Which of the crystals that contain carbon has the wanted density?

Out of 12 crystals that contain carbon, we wanted the one whose density is 13.210 g/cm³, give or take 0.400 g/cm³. Each candidate was calculated in turn with PBEsol, using VASP 6.6.1.

The mean atomic mass of every candidate was known beforehand. Here it is:

| candidate | structure | mean atomic mass (u) |
|---|---|---|
| SiSnPbC | P3m1 | 92 |
| Ta2W3CN4 | P-6m2 | 98 |
| Nb2VCN2 | I4mm | 46 |
| HfSi3C4 | Amm2 | 39 |
| Hf3C2N | P-3m1 | 96 |
| TaWCN | P31m | 98 |
| HfCrCN | R3m | 64 |
| Si3C | R3m | 24 |
| Si3Sn3C4 | P1 | 49 |
| Hf6CO | P312 | 137 |
| ZrTaWC3 | P-3m1 | 82 |
| Zr2TaSiC2 | P3m1 | 69 |

For crystals that contain carbon, earlier results suggest a trend: the mean atomic mass and the density tend to rise together, so those with a higher mean atomic mass mostly have a higher density. This guides which one to pick.

I started with Si3Sn3C4, which gives 5.049 g/cm³. The result is below the target. I therefore moved to a crystal with a higher mean atomic mass, namely Ta2W3CN4 (98 u), which gives 15.605 g/cm³. The value is too high. Going to a lower mean atomic mass leads to ZrTaWC3 at 82 u, which gives 12.136 g/cm³. From a linear estimate based on the last two results, a mean atomic mass of about 87 u is needed. Among the remaining crystals SiSnPbC, at 92 u, is nearest to that. It gives 7.280 g/cm³. Against expectation, the result for SiSnPbC is further from the target. The mean atomic mass is evidently not the whole story, so the search continues. Since the value falls short, the next candidate is Hf3C2N, whose mean atomic mass of 96 u is higher. The result is 13.287 g/cm³. This is close enough to the target of 13.210 g/cm³, so the search ends here, after five runs.